### Target lattice thermal conductivity at 300 K for ZnTe (wurtzite): a scan over shear strain between [0001] and [1-100]

The aim is to find the shear strain between [0001] and [1-100] at which the lattice thermal conductivity at 300 K of ZnTe (wurtzite) reaches 15.13 W/(m K), within 0.05 W/(m K). Calculations with r2SCAN in VASP 6.6.1 answer this. The set of possible settings was limited to 0, +1.12, +2.25 and +3.38 %.

Run one is at 0 %, with a result of 15.78 W/(m K). Since the first setting lies at one end of the range, a result that is too high leaves only one side open. The search moves to +1.12 %. This run gives 15.26 W/(m K). The last step went the right way but not far enough. The next run is at +3.38 %, further on. It gives 14.79 W/(m K). The last two runs suggest, on a straight line, a setting of about +1.7 %. The closest available choice is +2.25 %, which gives 15.10 W/(m K). The result falls within the tolerance. In total, the search took four runs.